At which biaxial strain in the (001) plane does the mean nearest-neighbour distance of CaBAs (C2/m) reach 2.2490 Å, within 0.0020 Å? This was determined with r2SCAN calculations in VASP. Only the settings -3.6, -2.4, -1.2 and 0 % were accessible in the calculations.

At 0 %, the initial value is 2.2553 Å. Given that stretching a crystal usually moves its atoms apart, and that the value so far is too high, the next setting is -2.4 %. It gives 2.2248 Å. Since the results at -2.4 % and 0 % bracket the target, -1.2 % is tried next. It gives 2.2481 Å. This lies within the tolerance, so the search ends here. By interpolation, the setting that gives exactly 2.2490 Å is close to -1.05 %.